### A search of crystals of four elements by effective electron mass

This section searches 13 crystals of four elements for one with an effective electron mass of 0.80 mₑ. A deviation of 0.03 mₑ is allowed. Each candidate is calculated separately with mBJ in VASP. Before these calculations, all structures were relaxed with PBEsol.

Earlier calculations provide the minimum direct gap of all candidates. These values are listed below.

\begin{tabular}{lr}
\hline
candidate & minimum direct gap (eV) \\
\hline
NaLiBi2Se4 (P4mm) & 0.5 \\
Mg3GaInO6 (R3m) & 4.2 \\
Ba2ZrSnO6 (P4/mmm) & 3.8 \\
HfTiRu2O8 (P4mm) & 2.1 \\
KNaNb2O6 (R3) & 3.1 \\
HfSnPb2O6 (P4/mmm) & 3.7 \\
AlGaInSb3 (P3m1) & 0.5 \\
BaSrZr2O6 (Imm2) & 4.6 \\
NaAsTeSe (P3m1) & 0.9 \\
HfSn2Pb3O9 (P4/mmm) & 3.8 \\
Mg2Zn3CdS6 (P3m1) & 3.3 \\
Mg3In2GeO8 (Cm) & 3.9 \\
Ba2Na2H3F3 (P-4m2) & 5.2 \\
\hline
\end{tabular}

The choice of candidate follows earlier results. For crystals of four elements, the minimum direct gap and the effective electron mass mostly rise together.

For the first run, I chose Mg2Zn3CdS6. Its calculated effective electron mass is 0.34 mₑ. The value lies below the target. A crystal with a larger minimum direct gap is therefore next. This is Ba2Na2H3F3, at 5.2 eV. The result is 1.08 mₑ. The last two results define a straight line. On this line, the target lies at a minimum direct gap of about 4.5 eV. The next candidate is BaSrZr2O6, with 4.6 eV. It gives 0.78 mₑ. This crystal meets the target. No further candidates need to be checked.